## Finding a wanted minimum optical phonon frequency among crystals that contain vanadium

Among 12 crystals that contain vanadium, one is sought whose minimum optical phonon frequency equals 134.9 cm⁻¹ within 7.0 cm⁻¹. Each candidate is calculated in turn with LDA in GPAW. The table lists each candidate together with its mean atomic mass, which is already known.

| candidate | structure | mean atomic mass (u) |
|---|---|---|
| VGaPt2 | Heusler | 127.7 |
| VPd | P4/mmm | 78.7 |
| VGa | Cmcm | 60.3 |
| V3Ir | Pm-3n | 86.3 |
| TaVF | Cm | 83.6 |
| V2Co | antifluorite | 53.6 |
| V2N | I4_1/amd | 38.6 |
| V3Rh | Pm-3n | 63.9 |
| VW | Fd-3m | 117.4 |
| V2CO | R-3m | 32.5 |
| VZn3 | Cu3Au type | 61.8 |
| VGa | P4/mmm | 60.3 |

Among crystals that contain vanadium, a higher mean atomic mass has mostly gone with a lower minimum optical phonon frequency in earlier results, and the search makes use of this.

1. The calculation for VGa (P4/mmm), the first candidate, gives 182.5 cm⁻¹.
2. The value exceeds the target. The next choice is VPd, which has a higher mean atomic mass of 78.7 u, and the calculation gives 173.3 cm⁻¹.
3. Because the last result is too high, the search moves to a crystal with a higher mean atomic mass, namely V3Ir (86.3 u). The result is 135.2 cm⁻¹.

Since this result is within the tolerance of the target value, the search among the candidates is complete.